A minimum direct gap of 0.918 eV, within 0.030 eV, is sought among 9 sheets that contain antimony. Candidates are calculated one after another with PBE+D3 in SIESTA. Earlier calculations provide the mean nearest-neighbour distance of all candidates. They are collected in the table below.

| candidate | form | mean nearest-neighbour distance (Å) |
|---|---|---|
| Sb2S3 | 2 layers | 2.7459 |
| GeSnSb4Te8 | single layer | 3.0068 |
| Sb2TeSeS | 2 layers | 2.9000 |
| Sb4SeS5 | 2 layers | 2.7469 |
| Bi2Sb2Te3Se3 | 2 layers | 2.9420 |
| InBi2SbTe6 | single layer | 3.0531 |
| BiSb3Te3Se3 | 2 layers | 2.9179 |
| BiSbTe2Se | single layer | 3.0149 |
| BiSbTe3 | single layer | 3.0946 |

The search was guided by earlier results for sheets that contain antimony. In these, the minimum direct gap is mostly larger where the mean nearest-neighbour distance is larger. The search begins with Sb4SeS5, which gives 0.446 eV. The result is too low. The next crystal, BiSb3Te3Se3, has a larger mean nearest-neighbour distance of 2.9179 Å. It yields 0.406 eV. The result for BiSb3Te3Se3 goes against the rule of thumb. It lies further from the target. Factors other than the mean nearest-neighbour distance matter as well. The search goes on. Since the value is below the target, BiSbTe3 follows, its mean nearest-neighbour distance of 3.0946 Å being larger. It returns 1.077 eV. By a linear estimate, the target lies at a mean nearest-neighbour distance of about 3.0527 Å. The nearest candidate left is InBi2SbTe6 (3.0531 Å). It gives 0.910 eV. This crystal is therefore the one sought.